For WMoO6 (P2_1/m), the pressure is sought at which the density equals 5.855 g/cm³ to within 0.020 g/cm³. The runs use PBE in GPAW. Calculations can be done at 0, 4, 8 and 12 GPa and at no other setting.

At 8 GPa, the first run gives 5.741 g/cm³. It is known that pressure raises the density. With the current value too low, the search continues at 12 GPa, which yields 5.863 g/cm³. This is within the tolerance, and the search ends.